Worked exercise: finding the pressure that gives Li2Se (antifluorite) a chosen density

Our target is a density of 3.07 g/cm³ for Li2Se (antifluorite), with a tolerance of 0.02 g/cm³. The quantity to vary is the pressure. Calculations are done with PBEsol in Quantum ESPRESSO. The allowed settings are 0, 1.5, 3 and 6 GPa, and no others.

A first calculation at 0 GPa yields 2.95 g/cm³. We have a value that is too low. It is known that pressure raises the density. That points the search toward 1.5 GPa. With 1.5 GPa we obtain 3.06 g/cm³. This is within the tolerance. The search ends here.